Our task concerns Ti2SnPb3O9 (Cmmm). We look for the pressure at which its volume per atom is 12.95 Å³, within 0.02 Å³. The calculations use PET-OMat-S and run in UPET 0.3.1. Only the following settings can be chosen for a run: 0, 1.5, 3 and 4.5 GPa.

We begin at 0 GPa. The first run gives 13.06 Å³. The current value is too high. Here the physics helps, since pressure lowers the volume per atom. The next setting is therefore 1.5 GPa. It gives 12.94 Å³. This result is within the tolerance. No more runs are needed.